The task is to find which of 9 crystals that contain magnesium has a band gap of 4.18 eV, within 0.20 eV. The band gap is computed with PBEsol in CP2K, one candidate at a time. Structural relaxation was done separately, with r2SCAN, ahead of the calculations reported here. Each candidate's mean atomic mass is known beforehand and appears in the table below.

| candidate | structure | mean atomic mass (u) |
|---|---|---|
| Li2MgC2O6 | R-3 | 14.38 |
| LaMgTiO4 | I4mm | 39.30 |
| MgZn2Cu | P4/mmm | 54.65 |
| BaMgAgGe2 | I-4m2 | 82.95 |
| MgCu2 | I4_1/amd | 50.47 |
| MgSc2HfO6 | P-3m1 | 38.87 |
| Mg2Sc3AlO8 | R-3m | 24.18 |
| MgZn4Te5 | I-4m2 | 92.38 |
| MgNb2S4 | Pnnm | 48.34 |

In earlier results for crystals that contain magnesium, candidates with a higher mean atomic mass mostly showed a smaller band gap. That trend guides the selection here.

The first candidate is MgZn2Cu, and its band gap comes out at 0.00 eV. That is below the target, so the next candidate should have a lower mean atomic mass: Li2MgC2O6, whose mean atomic mass is 14.38 u. It gives 4.45 eV. The last two results, joined by a straight line, indicate a mean atomic mass of about 16.82 u. The next candidate is therefore Mg2Sc3AlO8, whose mean atomic mass of 24.18 u is closest, and the calculation gives 4.19 eV. That result is within the tolerance, so this crystal is the one sought.